# Finding the biaxial strain in the (001) plane that gives Zn3CdTe2S2 (P-4m2) the wanted band gap

To find out at which biaxial strain in the (001) plane the band gap of Zn3CdTe2S2 (P-4m2) equals 0.77 eV within 0.01 eV, a series of PBE runs was made in VASP 6.6.1. Keep in mind that results exist only at -1.6, -0.8, 0, +0.8 and +1.6 %.

The search begins at -0.8 %, with a result of 0.75 eV.

Too low so far. To see which way the value moves, we add a run at -1.6 %, which gives 0.72 eV.

A straight line through the last two runs reaches the target at about -0.27 %. The nearest available setting is 0 %, which gives 0.78 eV.

This lands within the tolerance around the target of 0.77 eV, so no further runs are needed.